The question for this entry: at which strain along [11-20] under uniaxial stress does the band gap of Ga8Te2Se5S (P3m1) reach 0.987 eV, within 0.005 eV? We answer it with HSE06@PBE calculations in GPAW. Keep in mind that the geometries were taken from a PBE+D3(BJ) relaxation done beforehand. Only -1.5, -1, -0.5 and 0 % are available as settings for a run.

Our first setting is 0 %. It gives 1.020 eV.

Because the first run already used an extreme setting and its value was too high, the search can only move in one direction. We tried -1 % next, which gives 0.954 eV.

Drawing a straight line through the last two points puts the target near -0.50 %. So we go to -0.5 %, which gives 0.988 eV.

This is close enough to the target of 0.987 eV, and the search stops after three runs.